How I found the biaxial strain in the (11-20) plane for a chosen volume per atom in Rb5CuSe3 (P-62m)

At what biaxial strain in the (11-20) plane does Rb5CuSe3 (P-62m) reach a volume per atom of 41.06 Å³, within 0.08 Å³? I worked it out with r2SCAN calculations in the unnamed code. Keep in mind that I can only compute at 0, +1, +2 and +3 %.

My first run was at +3 %, which gives 41.32 Å³. The result so far is too high, and stretching a crystal usually gives it more volume. That points to +1 %, and the run there gave 40.47 Å³. A straight line through the last two runs reaches the target at about +2.4 %. The nearest setting I can use is +2 %, which gives 40.91 Å³. I ended up bracketing 41.06 Å³ between +2 % and +3 %. These are adjacent settings and neither gets within the tolerance. Of the two, +2 % comes closest at 40.91 Å³, and linear interpolation puts the target at about +2.4 %.